# Screening of crystals of space group R3 that contain oxygen for a specified elastic constant C33

Which of 10 crystals of space group R3 that contain oxygen has an elastic constant C33 of 165.23 GPa, within 4.00 GPa? Candidates are calculated one by one, using rigid-ion Morse in LAMMPS 22 Jul 2025. For each candidate, the mean nearest-neighbour distance from previous calculations is tabulated below.

| candidate | mean nearest-neighbour distance (Å) |
|---|---|
| CrFe3O6 | 1.916 |
| Mg2Zn2GeSn3O12 | 1.976 |
| ZrTiNi2O6 | 1.984 |
| Mg2TiSiO6 | 1.848 |
| BaTiFe2O6 | 1.990 |
| MnZnSn2O6 | 2.028 |
| TiCoNiSnO6 | 1.974 |
| CaZnSn2O6 | 2.051 |
| MgTiZnSnO6 | 1.971 |
| Mg2ZrSiO6 | 1.905 |

In crystals of space group R3 that contain oxygen, earlier calculations show the elastic constant C33 tending to be lower when the mean nearest-neighbour distance is larger. Candidates are chosen with this in mind.

TiCoNiSnO6 was calculated first and gives 244.10 GPa. Since the value is too high, the search moves to a larger mean nearest-neighbour distance and takes CaZnSn2O6 (2.051 Å), which yields 165.43 GPa. This crystal fits the target, and the search stops here.